## Which thickness of a film with (001) faces gives TaB (Cmcm) the wanted surface energy

The target is a surface energy of 3.68 J/m² for TaB (Cmcm), within 0.01 J/m², and the setting to find is the thickness of a film with (001) faces. The runs used PET-MAD-S 1.6 in UPET. Runs are possible only at 4.7, 6.3, 7.9 and 9.4 Å.

Run one, at 7.9 Å: 3.70 J/m². Since the result is too high and a single run shows no direction, I ran 4.7 Å next. It gives 3.77 J/m².

Since that step went the wrong way, the next setting is 9.4 Å, on the other side, giving 3.68 J/m². This meets the target of 3.68 J/m² within the tolerance, and the search stops after three runs.